For AlIn5N6 (P3m1), the biaxial strain in the (0001) plane is sought that gives a strain normal to the plane of -0.617 % to within 0.100 %. Each setting is evaluated with PBEsol+D3 in SIESTA. Runs can be carried out at -1.5, -0.75, +0.75 and +1.5 %, and at no other settings.

Starting at +1.5 %, the calculation returns -1.156 %. As the result is too low and a crystal that is stretched in a plane usually gets thinner across it, the search moves to +0.75 %. That run gives -0.568 %. With this value inside the tolerance, no further runs are needed.